Which of 11 crystals that contain molybdenum has a shear modulus of 104.5 GPa, within 4.0 GPa? To answer this, we run PET-OMat-S calculations in UPET, one candidate at a time. The table below lists the formation energy for each candidate, taken from earlier calculations.

| candidate | formation energy (eV/atom) |
|---|---|
| AlCo6Mo (P4/mmm) | -0.13 |
| ErNbMo4 (F-43m) | 0.06 |
| WMo6C7 (Cm) | -0.21 |
| Ti2MoSiC2 (P-6m2) | -0.67 |
| TaWMoP3 (P3m1) | -0.66 |
| NbMoGe4 (P4/mmm) | -0.20 |
| Ti3Mo (Fm-3m) | 0.00 |
| MoSiGe (Cmcm) | -0.27 |
| W2MoSi6 (C2/m) | -0.38 |
| TaW2MoP4 (Amm2) | -0.60 |
| Al3Mo3Si2Ge (C2) | -0.35 |

For crystals that contain molybdenum, earlier results link a higher formation energy to a lower shear modulus in most cases, and this guides the choice.

We start with TaW2MoP4, whose shear modulus comes out at 134.1 GPa.

Because the result is too high, we move to a higher formation energy and choose Al3Mo3Si2Ge (-0.35 eV/atom). Its result is 101.2 GPa.

This ends the search: Al3Mo3Si2Ge gives 101.2 GPa, close enough to the target, after two runs.